## A prescribed density for RbHO (P2_1/m) and the biaxial strain in the (010) plane required to reach it

Calculations with PET-OMAD-S, performed with UPET 0.3.1, are used to establish at which biaxial strain in the (010) plane the density of RbHO (P2_1/m) comes to 3.469 g/cm³ within 0.005 g/cm³. The settings open to calculation are restricted to -0.75, 0, +0.75 and +1.5 %.

The first run, at 0 %, gives 3.439 g/cm³.

The value obtained so far is too low. Since stretching a crystal usually lowers its density, the next run is made at -0.75 %, which gives 3.471 g/cm³.

This is within the tolerance, and the search ends.